**Selecting from films that contain indium by surface energy**

Which of 12 films that contain indium has a surface energy of 0.484 J/m², within 0.040 J/m²? We calculate the surface energy for one candidate at a time, with PBE in VASP. For each candidate, earlier calculations provide the mean nearest-neighbour distance. We list these values below.

| candidate | crystal structure | film | mean nearest-neighbour distance (Å) |
|---|---|---|---|
| GaIn2N3(100) | I-4m2 | 6.9 Å | 2.037 |
| In3NiAg(11-20) | P3m1 | 4.6 Å | 2.716 |
| TaInS2O2(100) | Cmmm | 10.1 Å | 2.134 |
| Ga2In3Sb4As(11-20) | R3m | 9.0 Å | 2.694 |
| SrIn2SbP(11-20) | P6_3mc | 8.8 Å | 2.732 |
| ZnAlInS4(11-20) | R3m | 4.0 Å | 2.350 |
| Ga4InAs5(100) | Imm2 | 6.2 Å | 2.498 |
| Al3In2SbAs4(11-20) | R3m | 6.4 Å | 2.527 |
| YIn2N3(001) | Immm | 14.9 Å | 2.310 |
| AlIn4As5(11-20) | R3m | 6.5 Å | 2.607 |
| ScInN2(010) | Pmmn | 9.2 Å | 2.253 |
| ScGaIn2O6(11-20) | P-6m2 | 6.9 Å | 1.999 |

Earlier data on films that contain indium show a trend. Those with a larger mean nearest-neighbour distance mostly have a lower surface energy. We let this trend guide the search.

1. YIn2N3(001) goes first. It gives 1.901 J/m².
2. This is too high. So we pick a crystal with a larger mean nearest-neighbour distance: SrIn2SbP(11-20), with 2.732 Å. It gives 0.517 J/m².

This is the crystal we are looking for, so the search ends.